**Search over strain along [11-20] under uniaxial stress for a target density in La (hcp)**

This section determines the strain along [11-20] under uniaxial stress that gives La (hcp) a density of 6.55 g/cm³, within 0.01 g/cm³, from PBEsol calculations in Quantum ESPRESSO. The available settings are limited to -2.4, -1.2, 0, +1.2 and +2.4 %.

The search begins at 0 %, which gives 6.64 g/cm³. So far the result is too high. From physics, stretching a crystal usually lowers its density. This points to +1.2 %, and the run gives 6.60 g/cm³.

A straight line through the last two runs reaches the target at about +2.7 %. The nearest available setting is +2.4 %, which gives 6.55 g/cm³. This meets the target: at +2.4 %, the value is 6.55 g/cm³, after three runs in total.